### Tuning the transverse strain of ZnO (wurtzite) by strain along [1-100] under uniaxial stress

Target: a transverse strain of 0.575 % for ZnO (wurtzite), with a tolerance of 0.060 %. The setting to vary is the strain along [1-100] under uniaxial stress, and the calculations use MACE-MPA-0 in MACE. We can only run the calculations at -1.6, -0.8, +0.8 and +1.6 %.

At +0.8 %, the first result is -0.284 %.

The value so far is too low. Since a crystal that is stretched in one direction usually shrinks across it, we move to -1.6 %, which gives 0.574 %.

This meets the target of 0.575 % within the tolerance. The search is complete.